Which of 14 crystals of three elements has a density of 3.918 g/cm³, within 0.200 g/cm³? I calculate the density one candidate at a time with RPBE in VASP.

The table shows the mean atomic mass, which is known for all candidates.

```
candidate         mean atomic mass (u)
VGe2Sb (R3m)                     79.49
Al4As3P (Pm)                     45.46
Al4As3P (Pmm2)                   45.46
Cd2TeSe (P3m1)                  107.85
LaTaO4 (P-4m2)                   63.98
Al3NiN (Pm-3m)                   30.73
HfWS8 (P422)                     61.88
Si3Sn2C3 (P3m1)                  44.71
TiVSi2 (Cmmm)                    38.74
Co2SiGe (Pmn2_1)                 54.65
GaAlN2 (P3m1)                    31.18
TaNbN2 (P-6)                     75.47
ZrTi3Si4 (Pm)                    43.40
Al5InN6 (P31m)                   27.81
```

I rely on a trend from earlier results for crystals of three elements: those whose mean atomic mass is higher mostly have a density that is higher. I start with LaTaO4, which gives 8.080 g/cm³. The result is above the target. Next is Al5InN6, whose mean atomic mass is lower at 27.81 u. It gives 3.982 g/cm³. This is the crystal I was looking for, so the search ends here.